### Search over strain along [1-100] under uniaxial stress for a target volume per atom in HfSe2 (CdI2 type)

Calculations with HSE06+D3 in VASP 6.6.1 serve to locate the strain along [1-100] under uniaxial stress at which HfSe2 (CdI2 type) reaches a volume per atom of 26.29 Å³, within 0.04 Å³. Runs are possible at 0, +1.5, +3 and +4.5 % only, so the answer has to be one of these settings.

With the setting at 0 %, the first result is 25.51 Å³. So far the result is too low, and because stretching a crystal usually gives it more volume, the search moves to +1.5 %. There the calculation gives 25.78 Å³.

Drawing a straight line through the last two results puts the target at about +4.3 %. Of the available settings, +4.5 % is nearest, and it gives 26.28 Å³. That result lies close enough to 26.29 Å³, so no further run is needed.

Below, the runs are collected in the order in which they were performed.

| strain (%) | volume per atom (Å³) |
|---|---|
| 0 | 25.51 |
| 1.5 | 25.78 |
| 4.5 | 26.28 |